### Solution: choosing among crystals that contain tin by minimum direct gap

Out of 11 crystals that contain tin, we want the one with a minimum direct gap of 0.751 eV, within 0.100 eV. Calculations use PBEsol in the unnamed plane-wave code and treat one candidate at a time. Earlier calculations give the formation energy of each candidate, as listed in the table below.

```
candidate,structure,formation energy (eV/atom)
Cs2SnF6,Fm-3m,-2.774
Mg2SnO4,P-3m1,-2.135
Cd3Cu2Sn3O8,C2,-0.993
SiSnPb2P4,I-4,0.066
LiTiSnBiO6,R3,-2.050
GeSnTe2,R3m,-0.185
Sr2HfSnO6,Fm-3m,-2.849
SnPbO3,cubic perovskite,-1.419
BeAg2SnSe4,I-4,-0.344
ZnIn2SnO6,R3,-1.601
TiSnO4,I4_1md,-2.382
```

Among crystals that contain tin, a higher formation energy has so far mostly gone with a smaller minimum direct gap. This guides the choice of the next candidate.

Starting with Cs2SnF6, we find a minimum direct gap of 5.775 eV. The value exceeds the target, so SiSnPb2P4, with a higher formation energy of 0.066 eV/atom, comes next and gives 0.564 eV. The linear estimate through the last two points is a formation energy of about −0.036 eV/atom. We calculate GeSnTe2, whose formation energy of −0.185 eV/atom is closest, and get 0.314 eV. The result for GeSnTe2 moved away from the target, against the rule of thumb. So the formation energy is not all that counts, and we continue the search. With the value too low, the next choice is Cd3Cu2Sn3O8, which has a lower formation energy of −0.993 eV/atom and gives 0.728 eV. This crystal matches the target of 0.751 eV, and the search ends after four runs.